# Finding the pressure at which TiO2 (P4_2/mnm) reaches a target lattice parameter a

Calculations with PBE in VASP are used to locate the pressure at which TiO2 (P4_2/mnm) has a lattice parameter a of 4.609 Å, within 0.005 Å. Calculations are available only at 0, 3, 6 and 12 GPa.

The search starts at 0 GPa, where the result is 4.647 Å. It is known that pressure usually shortens the lattice parameters. Given a result that is too high, the search continued with 3 GPa, which gave 4.619 Å. The direction was right, but the step fell short, so the search proceeds to 6 GPa. The result is 4.594 Å. Between 3 GPa and 6 GPa no further setting is available, and neither of their results lies within the tolerance of the target value. The target, 4.609 Å, would be reached at about 4.2 GPa on a straight line between them. The closest result is that of 3 GPa, 4.619 Å.